**Finding the biaxial strain in the (0001) plane that gives AlBN2 (P3m1) a chosen band gap**

For AlBN2 (P3m1), we look for the biaxial strain in the (0001) plane that gives a band gap of 3.609 eV within 0.030 eV. The band gap is calculated with PBEsol, using ABINIT 10.8.3. Only the following settings can be used in a run: -3.6, -2.4, -1.2 and 0 %.

Starting at 0 %, the calculation gives 3.996 eV. The result of the first run, made at the edge of the range of settings, was above the target. This leaves settings on one side only. Of these, -1.2 % is run next, with the result 3.805 eV. A linear estimate from the last two runs puts the target near -2.4 %. We use the closest available setting, -2.4 %. It gives 3.591 eV. The value is close enough to the target of 3.609 eV, so no further run is needed.

The runs described in this section appear in the table below, in the order in which they were carried out.

\begin{tabular}{lr}
\hline
strain (\%) & band gap (eV) \\
\hline
0 & 3.996 \\
-1.2 & 3.805 \\
-2.4 & 3.591 \\
\hline
\end{tabular}